# Selecting among crystals that contain caesium by mean nearest-neighbour distance

Among 14 crystals that contain caesium, one with a mean nearest-neighbour distance of 3.17 Å, to within 0.05 Å, is sought. Each candidate is calculated in turn with PBEsol in ABINIT.

Below, each candidate is listed with its known mean atomic mass.

| candidate | structure | mean atomic mass (u) |
|---|---|---|
| CsRbBrCl | P4mm | 83.43 |
| CsPbIBr2 | P4/mmm | 125.36 |
| Cs2KLa3S6 | C2/m | 76.17 |
| Cs2TaNbO6 | Fm-3m | 63.57 |
| CsSnCl3 | cubic perovskite | 71.59 |
| CsK2Sb | Heusler | 83.22 |
| CsGaO2 | Fd-3m | 58.66 |
| Cs3Rb3I2BrCl3 | Cmm2 | 91.27 |
| Cs2TeBrF6 | Fm-3m | 58.73 |
| CsPbI3 | cubic perovskite | 144.16 |
| CsReS4 | I4_1/amd | 74.56 |
| CsCaBr3 | cubic perovskite | 82.54 |
| Cs2Se3 | Cmc2_1 | 100.55 |
| CsPbIBrCl | Pmmm | 116.47 |

For crystals that contain caesium, earlier results link the mean atomic mass to the mean nearest-neighbour distance: where the mean atomic mass is higher, the mean nearest-neighbour distance is mostly larger. The choice of candidates follows this.

CsPbIBr2 comes first and gives a mean nearest-neighbour distance of 3.23 Å. The target lies below this value, so CsPbIBrCl, at a lower mean atomic mass of 116.47 u, is calculated next: 3.16 Å. This crystal meets the target of 3.17 Å, so the search stops here.